Target: a volume per atom of 11.459 Å³, within 0.400 Å³, among 9 crystals of four elements. Candidates are calculated sequentially with LDA in VASP. Below, the candidates are listed together with their mean atomic mass, which is known beforehand.

```
candidate          mean atomic mass (u)
BaLaTi2O6 (Fm-3m)                 46.80
LuNbSe2O2 (P-4m2)                 76.30
Al3Ga3P4N2 (Cm)                   36.84
Mg2Cd2SeS3 (Pmm2)                 56.07
Zn2AlAgO4 (I-42m)                 41.20
ZrHfV2Si4 (Pm)                    60.49
ZnCd2SeS2 (Cm)                    72.22
TiNi2PdSi4 (Pm)                   48.00
Ca4HfSn3O12 (P-1)                 44.35
```

Among crystals of four elements, a higher mean atomic mass has mostly gone with a larger volume per atom in earlier results. The search uses this to decide which candidate to try.

The first candidate is Ca4HfSn3O12, with a calculated volume per atom of 12.080 Å³. As the value exceeds the target, a crystal with a lower mean atomic mass is chosen next. This is Zn2AlAgO4, at 41.20 u, and the result is 11.701 Å³. The value is close enough to 11.459 Å³, so this is the crystal required.